At which strain along [001] under uniaxial stress does the mean nearest-neighbour distance of Sc4GaIn2N7 (I4mm) reach 2.1801 Å, within 0.0010 Å? We answer this with PBEsol calculations in VASP. The calculations can be run at 0, +0.8, +1.6 and +2.4 % and at no other settings.

The search begins at +2.4 %, with a result of 2.2074 Å.

Stretching a crystal usually moves its atoms apart. With the value so far too high, the search continues at +0.8 %, which yields 2.1899 Å.

The last two runs, joined by a straight line, point to about -0.10 %. The closest setting we can use is 0 %, giving 2.1799 Å.

That is close enough to the target of 2.1801 Å, and no further runs are needed.